Finding a crystal with a given band gap among crystals that contain gallium

The task: find one of 16 crystals that contain gallium whose band gap is 4.8 eV, within 0.2 eV. We calculate candidates one by one with HSE06+D3(BJ) in the unnamed code. PBEsol provides the relaxed structures. The calculations here start from them.

Each candidate comes with a known mean atomic mass, listed below.

| candidate | structure | mean atomic mass (u) |
|---|---|---|
| LuAl2GaO6 | Cm | 39.47 |
| Ga3In2AsN4 | P1 | 56.98 |
| Zn2GaCuS4 | I-42m | 49.03 |
| Ga5SbAs2P2 | Imm2 | 68.22 |
| GaIn3Sb3N | Pmm2 | 99.18 |
| Ga2O3 | C2/m | 37.49 |
| AlGa2SbP2 | Imm2 | 58.36 |
| Al2GaInP4 | R3m | 45.30 |
| GaAlN2 | P3m1 | 31.18 |
| ScAl2GaO6 | Cm | 26.46 |
| Sc3Ga2InN6 | Cm | 39.43 |
| Ga3In2As5 | C2 | 81.34 |
| GaIn2As3 | P3m1 | 87.35 |
| GdAl2GaO6 | Cm | 37.69 |
| Ga3InN4 | C2/m | 47.50 |
| GaInN2 | P3m1 | 53.14 |

The choice follows a trend from earlier results for crystals that contain gallium: a higher mean atomic mass mostly comes with a smaller band gap.

First we calculate GaIn3Sb3N. We get 0.0 eV. The value falls short. We choose LuAl2GaO6, whose mean atomic mass of 39.47 u is lower. The calculation yields 4.9 eV. So this crystal is the one we want. The search ends.